Here we look for the pressure at which the volume per atom of SiGeO4 (Fmmm) equals 18.131 Å³, within 0.100 Å³, based on r2SCAN calculations in VASP. Runs are available only at the following settings: 0, 4, 8, 12 and 16 GPa.

The first calculation is done at 0 GPa and comes out at 19.291 Å³.
So far the result is too high. It is known that pressure lowers the volume per atom, which points the search toward 4 GPa. That run gives 18.683 Å³.
A straight line through the last two runs reaches the target at about 7.6 GPa. The nearest available setting is 8 GPa, which gives 18.132 Å³.
That is within the tolerance of the target, so the search ends after three runs in total.